A crystal with a specified formation energy from among crystals of space group Cm

The aim was to identify, among 11 crystals of space group Cm, a crystal whose formation energy is -0.68 eV/atom to within 0.08 eV/atom, with each candidate calculated in turn by r2SCAN+rVV10 in the unnamed plane-wave code.

Each candidate's mean atomic mass, known in advance, is listed below.

| candidate | mean atomic mass (u) |
|---|---|
| Ta2PtP3F3 | 78.5 |
| CrW2MoO12 | 44.2 |
| GaInSbP | 84.3 |
| NbMoSe4 | 84.1 |
| BiSb5Te6Se3 | 121.4 |
| W4Te3S5 | 106.5 |
| Mg4ZnCd2O7 | 35.7 |
| In2SeS | 85.2 |
| Ge3Sn5Te4 | 110.2 |
| Co4SiGe3 | 60.2 |
| La3YO6 | 60.2 |

Earlier results for crystals of space group Cm show that those with a higher mean atomic mass mostly have a higher formation energy. This guides the choice among the candidates.

The search starts with Mg4ZnCd2O7, which yields a formation energy of -2.25 eV/atom. With the result below the target, we turned to Ta2PtP3F3, whose mean atomic mass of 78.5 u is higher, and found -1.33 eV/atom. On a linear estimate, the target should be met at a mean atomic mass near 108.7 u. Ge3Sn5Te4, with a mean atomic mass of 110.2 u, is the nearest of the remaining crystals and gives 0.03 eV/atom. On a linear estimate from the two most recent results, the target corresponds to a mean atomic mass near 93.7 u. The closest remaining candidate is In2SeS, at 85.2 u. Its result is -0.70 eV/atom. The search therefore ends with this crystal, which is the one that was sought.